At what thickness of a film with (100) faces does the density of states near the Fermi level of TaVN2 (Imm2) reach 0.66 states/eV per atom, to within 0.01 states/eV per atom? Calculations with PBEsol in Quantum ESPRESSO answer the question. The calculations can only be run at a fixed set of settings, however: 4.3, 5.7, 7.1 and 8.5 Å.

A first calculation at 5.7 Å comes out at 0.78 states/eV per atom. That is too high, and a single run does not show which way to go, so a second is made at 8.5 Å. It gives 0.66 states/eV per atom. This falls within the tolerance of the target, and the search ends after two runs.